### Finding the pressure that gives FeCoNi (I4mm) the wanted mean nearest-neighbour distance

At which pressure does the mean nearest-neighbour distance of FeCoNi (I4mm) reach 2.418 Å, within 0.003 Å? To answer this, we ran MEAM calculations in LAMMPS. The available runs cover 0, 4, 8, 12 and 16 GPa, and nothing in between or beyond.

Starting at 0 GPa, we get 2.465 Å. The value so far is too high. Since pressure usually brings the atoms closer together, the next setting to try is 4 GPa, which gives 2.448 Å. From the last two runs, a linear estimate gives roughly 11.1 GPa. The next run is at 12 GPa, the nearest available, and gives 2.420 Å. That is within the tolerance, so the search stops here.